The volume per atom of In2NiCu2Ag (P-6m2) as a function of pressure: search for the target value

The pressure at which the volume per atom of In2NiCu2Ag (P-6m2) reaches 16.02 Å³ within 0.05 Å³ is sought. It is determined by SevenNet-0 calculations with SevenNet. Only 0, 1.5, 3 and 4.5 GPa are supported as settings for new runs.

Starting at 0 GPa, the result is 16.16 Å³.

It is known that pressure lowers the volume per atom. With the current value too high, 3 GPa was therefore chosen next, and 15.72 Å³ was obtained.

A linear estimate from the last two runs puts the target near 1.0 GPa. At 1.5 GPa, the closest setting available, 15.93 Å³ is obtained.

No setting meets the target. The target of 16.02 Å³ lies between the results for the neighbouring settings 0 GPa and 1.5 GPa, but neither result is within the tolerance. The closest is 1.5 GPa, with 15.93 Å³. A straight-line interpolation between the two reaches the target at about 0.9 GPa.